Objective: one of 11 crystals of space group P4/nmm with a volume per atom of 18.0 Å³, to within 0.5 Å³. Method: LDA in CP2K 2026.2, one candidate per run.

The candidates and their known mean atomic mass:

```
candidate  mean atomic mass (u)
As2Se2O                      65
SnSO                         56
NaMgSb                       56
ZrSiTe                       82
MgCdO2                       42
Bi2Te                       182
CaGaN                        41
YCuAs2                       76
ZrSnTe                      113
TiSi                         38
ZrGeTe                       97
```

Among crystals of space group P4/nmm, previous calculations indicate that those with a higher mean atomic mass mostly have a larger volume per atom, which is used to select the next candidate.

Initial candidate: Bi2Te, with 30.4 Å³. Since the result is too high, the next candidate has a lower mean atomic mass. ZrSiTe, with 82 u, gives 20.5 Å³. The next candidate, As2Se2O, has a lower mean atomic mass of 65 u, chosen because the last result was too high. Its result is 18.0 Å³. This crystal is therefore identified as the one sought, and no further candidates are examined.